How the biaxial strain in the (11-20) plane sets the volume per atom of PbSnS2 (R-3m)

The question is simple: for which biaxial strain in the (11-20) plane does the volume per atom of PbSnS2 (R-3m) come to 24.84 Å³, within a margin of 0.02 Å³? Calculations with PBEsol in VASP supply the answer. The choice is limited, as the calculations can be carried out only at 0, +0.5, +1 and +1.5 %.

We begin at 0 %, which yields 24.67 Å³. Because stretching a crystal usually gives it more volume, a value that is too low points towards +0.5 %. Running that setting yields 24.83 Å³. That is within the tolerance, so the search stops here.